Which of the 12 crystals that contain scandium reaches a minimum direct gap of 1.50 eV, within 0.10 eV? To answer this, LDA calculations in CP2K are run for one candidate at a time. The table below lists the mean atomic mass, already known, for each candidate.

```json
[
  {"candidate": "ScI3", "structure": "P-31m", "mean atomic mass (u)": 106},
  {"candidate": "ScAlTe3", "structure": "P3m1", "mean atomic mass (u)": 91},
  {"candidate": "YScB2O6", "structure": "R-3", "mean atomic mass (u)": 25},
  {"candidate": "Sc2O3", "structure": "C2/m", "mean atomic mass (u)": 28},
  {"candidate": "ScGeBiTe4", "structure": "R3m", "mean atomic mass (u)": 120},
  {"candidate": "ScInN2", "structure": "P-4m2", "mean atomic mass (u)": 47},
  {"candidate": "ScTlO2", "structure": "R-3m", "mean atomic mass (u)": 70},
  {"candidate": "YScV2O8", "structure": "I-4", "mean atomic mass (u)": 30},
  {"candidate": "ScIn2BN4", "structure": "P3m1", "mean atomic mass (u)": 43},
  {"candidate": "Sc2AlInN4", "structure": "C2/m", "mean atomic mass (u)": 36},
  {"candidate": "ScSbSe3", "structure": "R3m", "mean atomic mass (u)": 81},
  {"candidate": "ScAlGaN3", "structure": "Cm", "mean atomic mass (u)": 31}
]
```

The choice draws on earlier results for crystals that contain scandium: those with a higher mean atomic mass mostly show a smaller minimum direct gap. Starting with ScSbSe3, the calculation gives 0.76 eV. Since the result is below the target, the next candidate has a lower mean atomic mass. The choice is ScTlO2 (70 u), which gives 1.02 eV. A straight line through the last two results puts the target at a mean atomic mass of about 50 u. Of those left, ScInN2 comes nearest (47 u), and it gives 2.05 eV. Here the screening comes to an end with no hit. The rule behind the search, together with the results so far, calls for a mean atomic mass between 47 u and 70 u, and the list of untried candidates holds none in that range. With 1.02 eV, the value for ScTlO2 was the closest.